## Search over biaxial strain in the (001) plane for a target density of Ti3TaSi3Ge (Pmm2)

For Ti3TaSi3Ge (Pmm2), the biaxial strain in the (001) plane is varied until the density is within 0.02 g/cm³ of 6.84 g/cm³. All runs use PBEsol in VASP 6.6.1. Runs exist for -2.4, -1.2, 0, +1.2 and +2.4 % only. Other settings are not covered.

A first calculation at +2.4 % gives 6.58 g/cm³.
+1.2 % is chosen next. The value so far is too low, and stretching a crystal usually lowers its density. The run with +1.2 % gives 6.65 g/cm³.
The last two runs, joined by a straight line, give an estimate of -2.1 %. At -2.4 %, the nearest setting available, the result is 6.89 g/cm³.
Fitting a straight line to the last two results puts the target near -1.7 %. The run at -1.2 %, the closest available setting, gives 6.81 g/cm³.
The search ends without a match. The target 6.84 g/cm³ lies between the results for the adjacent settings -2.4 % and -1.2 %, and both are outside the tolerance. -1.2 % comes closest (6.81 g/cm³). A straight line between the two results gives about -1.7 %.

The runs described above are listed below in the order in which they were made.

```
strain (%)  density (g/cm³)
2.4                    6.58
1.2                    6.65
-2.4                   6.89
-1.2                   6.81
```